To find a crystal among 12 crystals of space group Pm that contain sulfur whose band gap equals 0.691 eV within 0.060 eV, we calculated the band gap candidate by candidate using WC in GPAW. All calculations were performed on structures that had previously been relaxed with PBEsol. The known values of the mean atomic mass for the candidates are collected in the following table.

| candidate | mean atomic mass (u) |
|---|---|
| Zn5HgS6 | 60.0 |
| Zn3Cd2HgS6 | 67.8 |
| TaVS5 | 56.0 |
| Pb2SeSO6 | 62.1 |
| Mg5ZnHg4Te6S4 | 94.2 |
| Sn4Te3S | 111.2 |
| ZnCd4HgS6 | 75.7 |
| Mg3Zn3Hg4Te6S4 | 98.3 |
| Cd5HgS6 | 79.6 |
| Zn4CdHgS6 | 63.9 |
| Zn3CdSeS3 | 60.5 |
| Zn6Te3Se2S | 80.4 |

Earlier results for crystals of space group Pm that contain sulfur link a higher mean atomic mass to a smaller band gap in most cases, and this tendency served as a guide in choosing among them.

For the first candidate, Zn3CdSeS3, we obtain a band gap of 1.468 eV. As the value lies above the target, the search continued with ZnCd4HgS6, which has a higher mean atomic mass of 75.7 u and gives 0.720 eV. Its value matches the target of 0.691 eV within the tolerance, so this is the crystal that was sought.